**Finding the biaxial strain in its plane that gives LaYGeI2 (single layer) a target minimum direct gap**

Target: a minimum direct gap of 0.728 eV for LaYGeI2 (single layer), within 0.010 eV. Setting varied: biaxial strain in its plane. Each run is calculated with r2SCAN in VASP 6.6.1. Runs are available only at the following settings: -1.5, -0.75, 0, +0.75 and +1.5 %.

The first run, at +0.75 %, gives 0.830 eV. With one result too high and no direction known, the next run goes to -0.75 %. It gives 0.724 eV.

That lies within the tolerance, which ends the search. An interpolation between the runs puts the exact target of 0.728 eV near -0.693 %.